### Shear modulus screening of crystals of three elements against a target value

Using UPET 0.3.1 with PET-OMAD-S, the shear modulus is calculated for candidates from 9 crystals of three elements, one at a time, until one reaches 146 GPa within 3 GPa. The formation energy of each candidate is known from earlier calculations and is listed below.

| candidate | structure | formation energy (eV/atom) |
|---|---|---|
| InAg6Sn | P4/mmm | -0.0420 |
| InAgSn | P3m1 | 0.0238 |
| RhSb2Se8 | P-1 | -0.1538 |
| K4CdBi2 | R-3m | -0.3522 |
| Li2AuSn | F-43m | -0.5558 |
| Nb3Al3N8 | R-3m | -1.0665 |
| Zr3HfN4 | P-6m2 | -1.9317 |
| MgSiN2 | P3m1 | -0.9557 |
| TaWAs4 | Cmmm | -0.0308 |

For crystals of three elements, previous results indicate that the shear modulus is mostly lower where the formation energy is higher, and the search makes use of this. InAgSn is taken first, and its shear modulus is 11 GPa. The value falls short of the target, so the next candidate should have a lower formation energy. Zr3HfN4, at -1.9317 eV/atom, gives 147 GPa. The result is within tolerance of the target, which identifies this as the crystal sought.